Here the target is a mean nearest-neighbour distance of 3.0536 Å for GdZn (CsCl type), within 0.0010 Å, and the quantity we vary is the pressure. Calculations are done with PBEsol in VASP. Keep in mind that calculations are available only at 0, 0.5, 1 and 1.5 GPa, so the answer has to be one of these settings.

Starting at 0 GPa, we find 3.0636 Å.

So far the result is too high. Recall that pressure usually brings the atoms closer together. Following that, we try 0.5 GPa next and obtain 3.0543 Å. The result lies within the tolerance, and we are done.